## An effective electron mass to order: picking from crystals that contain germanium

One by one, 13 crystals that contain germanium can be calculated with PBEsol in SIESTA. The question is which of them has an effective electron mass of 0.326 mₑ, within 0.010 mₑ.

From earlier calculations, the band gap of each candidate is already known:

```
candidate	band gap (eV)
HfSi2GeO8 (I-4)	2.32
SiGeSnN4 (I2_12_12_1)	1.68
Ge2SnO4 (Pbam)	1.33
SiGeSnN4 (Pm)	1.55
Y2SiGeO7 (Cm)	4.35
ZrGe2N4 (R3m)	0.88
HfGe2N4 (P2_1/m)	1.80
SiGeSnN4 (Cm)	1.08
Si2Ge3PbN8 (C2)	1.33
HfSiGeSnO8 (P-1)	1.75
La2SiGeO7 (Cm)	4.16
Zr3GeO8 (Pmmm)	1.10
SiGe3O8 (C2)	3.76
```

Within crystals that contain germanium, earlier results link a larger band gap to a larger effective electron mass in most cases. That link steers the choice.

The first candidate is Si2Ge3PbN8, with an effective electron mass of 0.250 mₑ. The result lies below the target. We move to a crystal with a larger band gap, HfGe2N4 (1.80 eV), and get 0.389 mₑ. A straight line through the last two results puts the target at a band gap of about 1.59 eV. Of the crystals left, SiGeSnN4 (Pm) comes nearest, at 1.55 eV, and gives 0.277 mₑ. A linear estimate from the last two results points to a band gap near 1.66 eV. The closest remaining candidate is SiGeSnN4 (I2_12_12_1), with 1.68 eV, and its result is 0.248 mₑ. The result for SiGeSnN4 (I2_12_12_1) moved away from the target, against the rule of thumb, so band gap is not all that counts. The search continues. Since the result is too low, the search turns to HfSiGeSnO8, whose band gap is larger at 1.75 eV. Its result is 0.327 mₑ. HfSiGeSnO8 gives 0.327 mₑ, close enough to 0.326 mₑ, and the search is complete after five runs.